Solution sheet: biaxial strain in the (0001) plane and the volume per atom of MgZn4Cd3O8 (P3m1)

At which biaxial strain in the (0001) plane does the volume per atom of MgZn4Cd3O8 (P3m1) reach 14.284 Å³, within 0.020 Å³? Calculations with PBE in VASP 6.6.1 answer this. We can run the calculation at 0, +0.75, +1.5 and +2.25 % only.

Start at 0 %. The result is 14.015 Å³.

The current value is too low. Physics tells us that stretching a crystal usually gives it more volume. This points to +1.5 %, which gives 14.241 Å³.

The last step went the right way, but not far enough. The next run is at +2.25 %, further on. It gives 14.347 Å³.

No setting meets the target. The settings +1.5 % and +2.25 % are neighbours, and 14.284 Å³ lies between their results. Neither is close enough. The nearest is +1.5 %, which gives 14.241 Å³. Linear interpolation puts the target at about +1.80 %.